At which share of Al replaced by Ga does the transverse speed of sound of AlAs (rock salt) reach 2.142 km/s, within 0.060 km/s? PET-OMat-S calculations in UPET 0.3.1 answer this. The set of possible settings consists of 0, 25, 50, 75 and 100 % and nothing in between.

The first run, at 50 %, gives 2.479 km/s.
This exceeds the target, and one point cannot tell the direction. A second run at 0 % gives 2.942 km/s.
The linear estimate from the last two runs points to about 86 %. We run at 75 %, the closest available setting, and obtain 2.151 km/s.
The result meets the target 2.142 km/s within the tolerance, and we stop here after three runs.

All runs from the steps above appear below, in the order of calculation.

| share replaced (%) | transverse speed of sound (km/s) |
|---|---|
| 50 | 2.479 |
| 0 | 2.942 |
| 75 | 2.151 |